Calculations with PBEsol in GPAW are used to locate the strain along [010] under uniaxial stress at which the density of TaNbP2 (Imm2) reaches 8.982 g/cm³ to within 0.007 g/cm³. Runs are limited to 0, +1.5, +3 and +4.5 %, and no intermediate settings are available.

The first run, at +3 %, gives 8.896 g/cm³.
So far the value is too low. It is known that stretching a crystal usually lowers its density. The search therefore moves to +1.5 %, which gives 8.935 g/cm³.
A linear estimate from the last two results places the target near −0.3 %. We therefore run at 0 %, the closest available setting, and obtain 8.980 g/cm³.
This agrees with the target of 8.982 g/cm³ within the tolerance, and the search ends after three runs.